Using r2SCAN in VASP, candidates from 8 films that contain cadmium are calculated in turn to find an electron affinity of 3.2 eV, within 0.1 eV. Relaxation was done separately, with LDA, ahead of these calculations.

Band gap of each candidate, from earlier calculations:

```
candidate         crystal structure                     film  band gap (eV)
CdSb(010)                      Pbca                    4.1 Å           1.15
Cd3TeSe2(10-10)                   –  11 Å, Te at the surface           1.18
ZnCd2Hg3Te6(010)                 Cm                   20.2 Å           1.02
CdTe(110)               zinc blende                   11.4 Å           1.85
ZnCdPF(11-20)                 P-6m2                    8.1 Å           1.51
CdO(110)                zinc blende                   14.2 Å           0.49
MgZn3CdS5(11-20)                R3m                    3.8 Å           3.06
CdSe(10-10)                       –  11 Å, Se at the surface           1.63
```

Among films that contain cadmium, a larger band gap has mostly gone with a smaller electron affinity in earlier results, so that guides which candidate to try.

The search begins with CdO(110), whose electron affinity is 5.4 eV.

The value lies above the target. A larger band gap is called for, and MgZn3CdS5(11-20), at 3.06 eV, gives 3.2 eV.

This is the crystal sought, and the search ends.